## Search over pressure for a chosen volume per atom of MgSnBi2O6 (Cm)

The task is to find the pressure at which MgSnBi2O6 (Cm) has a volume per atom of 13.983 Å³, to within 0.060 Å³. I use PBE in the unnamed plane-wave code for the runs. The workflow only runs at a fixed set of settings, so I can choose among 0, 2.5, 5 and 7.5 GPa and no other values.

At 0 GPa, the first calculation yields 14.460 Å³. So far the result has been too high. Pressure lowers the volume per atom, which is why I chose 2.5 GPa for the next run. The result was 13.999 Å³. The value is within the tolerance, which completes the search in two runs.